We look for the biaxial strain in the (001) plane at which CdO (zinc blende) has a volume per atom of 15.856 Å³. A deviation of up to 0.003 Å³ is accepted. The calculations use LDA in CP2K 2026.2. The available settings are limited to -1.5, -0.75, 0, +0.75 and +1.5 %.

We begin with a run at 0 %. This gives 15.850 Å³. At this point the value is too low. The relevant fact is that stretching a crystal usually gives it more volume. This points to +0.75 % as the next setting. The run gives 15.865 Å³. The settings 0 % and +0.75 % are neighbours. The target of 15.856 Å³ lies between their results. Neither result is within the tolerance. The closer one comes from 0 %, with 15.850 Å³. A straight line between the two results reaches the target at about +0.30 %.